Mean nearest-neighbour distance of AlGa2P3 (P3m1) as a function of biaxial strain in the (11-20) plane

Goal of this search: a mean nearest-neighbour distance of 2.3649 Å for AlGa2P3 (P3m1), with a tolerance of 0.0010 Å. The setting varied is biaxial strain in the (11-20) plane. Calculations use PBE in VASP. We may pick from -1, -0.5, 0, +0.5 and +1 %. No other setting can be run.

At +0.5 %, the first run gives 2.3865 Å. We know that stretching a crystal usually moves its atoms apart. The current value is too high. This points to -0.5 % as the next setting. The result is 2.3734 Å. By a straight line through the last two points, the target lies at about -1.15 %. The run at -1 %, the nearest setting, gives 2.3651 Å. This is within the tolerance. The search ends.